Selecting among crystals that contain gallium by estimated Vickers hardness

Which of 11 crystals that contain gallium reaches an estimated Vickers hardness of 4.85 GPa, within 0.40 GPa? Candidates are calculated one after another with PBE in Quantum ESPRESSO.

Earlier calculations give the formation energy for each candidate:

```
candidate     structure  formation energy (eV/atom)
Ga3AlN4            P3m1                       −0.69
Al2GaInN4            Pm                       −0.73
Al2Ga2Sb2AsP         Pm                       −0.26
Ga3As2P            P3m1                       −0.37
Ga2AsP            P-4m2                       −0.38
AlGa2As2P          Imm2                       −0.43
GaInP2             P3m1                       −0.29
Ga3InP4           P-43m                       −0.36
AlGa2Sb3           P3m1                       −0.17
AlGaInP3           P3m1                       −0.40
AlGa2In3N6         P31m                       −0.26
```

Among crystals that contain gallium, a higher formation energy has mostly gone with a lower estimated Vickers hardness in earlier results. The search uses this to choose candidates.

The search starts with AlGa2Sb3: estimated Vickers hardness is 4.21 GPa. The value is too low. Al2Ga2Sb2AsP, whose formation energy is lower at −0.26 eV/atom, gives 5.00 GPa. The target is met within the tolerance, and this crystal ends the search.